Step by step: reaching a chosen minimum direct gap in Tl2O (R-3m) by changing the number of layers

Using rev-vdW-DF2 in VASP 6.6.1, we calculate the minimum direct gap of Tl2O (R-3m) at several settings of the number of layers, looking for the one that gives 0.848 eV within 0.006 eV. Runs are available at 1, 2, 3 and 4 layers and at no other settings.

A first calculation at 2 layers yields 0.902 eV. That is too high. With one run we cannot yet tell which way to go, so we try 3 layers next and get 0.862 eV.

The last step went the right way but not far enough, so we go further, to 4 layers. This gives 0.846 eV. We are now close enough to the target of 0.848 eV, and the search is complete after three runs.